Searching crystals that contain tellurium for a chosen formation energy

This search goes through 11 crystals that contain tellurium to find one with a formation energy of -0.207 eV/atom, within 0.020 eV/atom. The formation energy is calculated with PET-OMat-S+D3(BJ) in UPET 0.3.1, one candidate at a time.

Earlier calculations give the mean nearest-neighbour distance of each candidate, listed in the table below.

```
candidate      structure  mean nearest-neighbour distance (Å)
MgMnTe2             P3m1                               2.7201
BiSbTe2S            C2/m                               2.9496
InBi2SbTe4Se2         Cm                               2.9297
GaTe               P-6m2                               2.5655
Ga6In6TeSe5S6       P31m                               2.5238
Sc6Te7Se2           C2/m                               2.7410
BiSb3Te3S3           R3m                               2.8441
Cd6TeS5             P31m                               2.5602
Mg2In2Te2Se3       P-3m1                               2.6536
Sb4Te3Se3             Pm                               2.7750
HgPbTe2             P3m1                               2.8973
```

Since earlier results for crystals that contain tellurium show that a larger mean nearest-neighbour distance mostly comes with a higher formation energy, the mean nearest-neighbour distance gives us a hint about where to look.

To start, we calculate MgMnTe2 and obtain -0.431 eV/atom. Because the result is too low, we choose BiSb3Te3S3, whose mean nearest-neighbour distance of 2.8441 Å is larger. Its result is -0.215 eV/atom. That value is close enough to the target of -0.207 eV/atom, and this crystal is the one the search was after. It took two runs.